Here we search for one setting. What biaxial strain in the (100) plane brings the density of ZrHf3Se8 (P2/m) to 7.27 g/cm³? We accept any result within 0.01 g/cm³. The runs use GPAW with PBE+D3(BJ). Our choice is limited to -0.75, 0, +0.75 and +1.5 %. Any other setting is outside what we can compute.

Our starting point is 0 %. There the value is 7.18 g/cm³. So far the value is too low. Since stretching a crystal usually lowers its density, the search moves to −0.75 %. That run gives 7.27 g/cm³. This is close enough to the target of 7.27 g/cm³. We stop here.